Reaching a target volume per atom in Ga4TeSe3 (P3m1) by varying the strain along [11-20] under uniaxial stress

To find the strain along [11-20] under uniaxial stress at which Ga4TeSe3 (P3m1) has a volume per atom of 26.21 Å³, within 0.03 Å³, a series of PBE+D3(BJ) calculations was run in VASP. Only the settings -2.4, -1.2, 0, +1.2 and +2.4 % were available for the runs.

The search begins at 0 %, with a result of 25.87 Å³. At this point the result is too low. It is known that stretching a crystal usually gives it more volume. This points the search toward +1.2 %, where the value is 26.04 Å³. According to a straight line through the previous two runs, the target lies at about +2.4 %. At +2.4 %, the setting closest to this, the calculation gives 26.20 Å³. Since this falls within the tolerance, the search is finished.

For reference, the runs described so far are listed below in the order of calculation.

```
strain (%)  volume per atom (Å³)
0                          25.87
1.2                        26.04
2.4                        26.20
```